The target was a lattice parameter a of 6.286 Å for TaInSe2S2 (P2_1/c), within 0.001 Å, reached by varying the share of S replaced by As. The calculations used PBEsol in the unnamed plane-wave code. Runs were possible only at 0, 6.25, 12.5 and 25 %.

Run 1 was made at 6.25 % and gave 6.299 Å. Since the result was too high and the direction was not yet known, a run at 25 % was added. It returned 6.286 Å. That met the target of 6.286 Å within the tolerance, which closed the search.